**Matching a required elastic constant C13 within a set of crystals of space group P-4m2 that contain oxygen**

The question considered is which of 15 crystals of space group P-4m2 that contain oxygen reaches an elastic constant C13 of 55.3 GPa, with a tolerance of 2.0 GPa. The elastic constant C13 is computed candidate by candidate, with MACE-MPA-0 in MACE.

The table below lists, for each candidate, the mean nearest-neighbour distance obtained in earlier calculations.

```
candidate   mean nearest-neighbour distance (Å)
Zn2SeO                                   2.2028
Mg2ZnCdO4                                2.0251
NbAlO4                                   1.9145
ZnCuO2                                   1.9865
ZrNbO4                                   2.0695
MgCdO2                                   2.0620
HfGeO4                                   1.9429
Na3Ag3I2O2                               2.5058
MgZnCd2O4                                2.0642
MgZnO2                                   1.9911
NbVO4                                    2.0365
Al2CO                                    1.9327
TlCuO2                                   2.0980
Cd2SeO                                   2.4102
HfNbO4                                   2.0587
```

Among crystals of space group P-4m2 that contain oxygen, a larger mean nearest-neighbour distance has mostly gone with a lower elastic constant C13 in earlier results, and the search uses this as a guide.

The first calculation, for MgZnCd2O4, yields 92.8 GPa. As the result exceeds the target, the next candidate should have a larger mean nearest-neighbour distance. Cd2SeO, with 2.4102 Å, yields 55.4 GPa. As the result falls within the tolerance, this crystal is the one the search was for.